The aim here is to find the biaxial strain in the (0001) plane at which Ga5Sb3As2 (R3m) has a volume per atom of 25.553 Å³, to within 0.080 Å³. The runs were done with PBEsol in VASP 6.6.1. Calculations are available only at the following settings: -2, -1, 0, +1 and +2 %.

Starting from 0 %, the first result is 26.199 Å³.

The value so far is too high. Since stretching a crystal usually gives it more volume, the next setting to try is -2 %, which gives 25.411 Å³.

Because the target lies between what -2 % and 0 % gave, we chose -1 %, which sits between the two, and got 25.804 Å³.

No setting reaches the target within the tolerance. The target of 25.553 Å³ lies between the results for -2 % and -1 %, which are neighbours, but neither is close enough. The nearer one is -2 %, with 25.411 Å³. A straight line between the two results would hit the target at about -1.6 %.

The runs described in this entry are summarised below, in the order in which they were run.

```
strain (%),volume per atom (Å³)
0,26.199
-2,25.411
-1,25.804
```